# Search for a target volume per atom among crystals of space group R-3m

Which of 13 crystals of space group R-3m has a volume per atom of 21.1 Å³, to within 0.7 Å³? The volume per atom is obtained candidate by candidate from optB88-vdW calculations in VASP. For each candidate, the mean atomic mass is available in advance:

<table>
<tr><th>candidate</th><th>mean atomic mass (u)</th></tr>
<tr><td>Li3In2</td><td>50.09</td></tr>
<tr><td>ZrSe2</td><td>83.06</td></tr>
<tr><td>Sn2SeS</td><td>87.11</td></tr>
<tr><td>YGaN2</td><td>46.66</td></tr>
<tr><td>ScGaSb2</td><td>89.55</td></tr>
<tr><td>ScGaAs2</td><td>66.13</td></tr>
<tr><td>ScGaN2</td><td>35.67</td></tr>
<tr><td>CdBr2</td><td>90.74</td></tr>
<tr><td>ScGaP2</td><td>44.16</td></tr>
<tr><td>Ge2Sn3</td><td>100.28</td></tr>
<tr><td>FeCoSi4</td><td>37.85</td></tr>
<tr><td>NaLuS2</td><td>65.52</td></tr>
<tr><td>GaAgO2</td><td>52.40</td></tr>
</table>

The choice of candidates rests on a trend seen in earlier results for crystals of space group R-3m, where a higher mean atomic mass mostly comes with a larger volume per atom. For the first candidate, YGaN2, the calculation gives 12.1 Å³. As the result falls short of the target, the next candidate has a higher mean atomic mass. This is ZrSe2, at 83.06 u, which gives 26.5 Å³. By a linear estimate, the target corresponds to a mean atomic mass of about 69.41 u. ScGaAs2, whose mean atomic mass of 66.13 u is nearest among the remaining candidates, yields 20.5 Å³. This crystal thus meets the target of 21.1 Å³ within the tolerance and ends the search after three runs.